The goal was to identify which of 11 films with (11-20) faces that contain silicon has a work function of 4.17 eV to within 0.04 eV. For this purpose, the work function was calculated with PBE in GPAW 26.7.0, one candidate after another.

Values of the mean nearest-neighbour distance for all candidates are available from earlier calculations and are listed below.

| candidate | crystal structure | film | mean nearest-neighbour distance (Å) |
|---|---|---|---|
| Ta5Nb5Si3C2(11-20) | – | 8 Å, C at the surface | 2.26 |
| TiNiSi4(11-20) | R-3m | 3.7 Å | 2.32 |
| MoSiC2(11-20) | R3m | 7.8 Å | 1.89 |
| BaCaSi4(11-20) | – | 8 Å, Ba at the surface | 2.63 |
| HfSi(11-20) | NiAs type | 5.6 Å | 2.65 |
| Li2ZnSi3(11-20) | P3m1 | 6.1 Å | 2.50 |
| Si2GeC(11-20) | P3m1 | 10.4 Å | 2.03 |
| CoNiSi4(11-20) | R-3m | 7.6 Å | 2.33 |
| SiGe2C(11-20) | P3m1 | 5.4 Å | 2.08 |
| CaAlSi(11-20) | P-6m2 | 16.8 Å | 2.70 |
| Ti4PdSi(11-20) | P-6m2 | 4.5 Å | 2.61 |

Among films with (11-20) faces that contain silicon, earlier results indicate that a larger mean nearest-neighbour distance is mostly accompanied by a smaller work function. This relation was used to select the next candidate.

For the first candidate, SiGe2C(11-20), we obtain a work function of 4.97 eV. As the value lies above the target, the search continued with Li2ZnSi3(11-20), which has a larger mean nearest-neighbour distance of 2.50 Å and gives 4.38 eV. Going by a linear estimate through the last two results, the target lies at a mean nearest-neighbour distance near 2.65 Å. Among the remaining crystals, HfSi(11-20) is closest with 2.65 Å, and it gives 4.16 eV. With agreement within the tolerance, this crystal is the one sought, found after three runs.